### Finding the biaxial strain in the (001) plane that gives W2MoO9 (Cmmm) a chosen minimum direct gap

For W2MoO9 (Cmmm), the question is which biaxial strain in the (001) plane gives a minimum direct gap of 0.92 eV within 0.01 eV. It is answered with PBEsol calculations, run in Quantum ESPRESSO 7.5. Only the settings 0, +1, +2 and +3 % are available for runs.

At +2 %, the first run yields 0.88 eV.

This lies below the target. To see which way the value moves, a second run is made at 0 %, which gives 1.02 eV.

The last two results, joined by a straight line, reach the target at about +1.4 %. A run at +1 %, the nearest setting, gives 0.95 eV.

Between +1 % and +2 %, two neighbouring settings, the result passes the target of 0.92 eV, yet neither run lands within the tolerance. The best available setting is +1 %, which gives 0.95 eV. Joining the two results with a straight line suggests about +1.4 %.